## A search of crystals that contain zirconium for a given formation energy

We look for a formation energy of -2.779 eV/atom, within 0.100 eV/atom, among 16 crystals that contain zirconium. Each candidate gets its own PBEsol calculation in Quantum ESPRESSO. The mean nearest-neighbour distance of every candidate has been calculated before. These values appear in the table.

| candidate | mean nearest-neighbour distance (Å) |
|---|---|
| Zr2SiGeO8 (Cmm2) | 1.87 |
| ZrHf3C2N2 (Pm) | 2.27 |
| BaZrGe2O7 (Imma) | 1.98 |
| ZrHfO4 (R-3m) | 2.18 |
| K2ZrWSe6 (P4/mmm) | 2.72 |
| ZrNbN2 (P4/mmm) | 2.23 |
| Zr2TaC2N (P3m1) | 2.25 |
| ZrIrAs (half-Heusler) | 2.64 |
| ZrTi2NbN4 (P4mm) | 2.10 |
| Zr3HfGa2 (Fmm2) | 2.78 |
| ZrTi2MoN4 (P4/mmm) | 2.11 |
| ZrSnPb2O6 (R3m) | 2.12 |
| Zr3HfS8 (P-4m2) | 2.53 |
| Zr2WMo3N6 (P3m1) | 2.18 |
| ZrTiCN (R3m) | 2.19 |
| Ba2ZrTiO6 (Amm2) | 2.12 |

The choice is guided by earlier results. For crystals that contain zirconium, a larger mean nearest-neighbour distance mostly means a higher formation energy.

First comes Zr2TaC2N. The calculated formation energy is -1.140 eV/atom. Above target. We move to a smaller mean nearest-neighbour distance and calculate Zr2SiGeO8, at 1.87 Å. This gives -2.756 eV/atom. This crystal meets the target. No further candidates are needed.